This search addresses the pressure at which In3SbP2 (I-4m2) attains a lattice parameter a of 4.31 Å (tolerance 0.01 Å), using VASP at the PBEsol level. Runs could be performed at 0, 1.5, 3 and 4.5 GPa only.

At 4.5 GPa, a value of 4.22 Å is obtained. Because pressure usually shortens the lattice parameters and the current value was too low, 1.5 GPa was chosen for the next run, giving 4.28 Å.

A linear estimate from the last two runs places the target near 0.0 GPa, so the closest available setting, 0 GPa, is used next and yields 4.31 Å. The result falls within the tolerance, and the search was terminated at this point.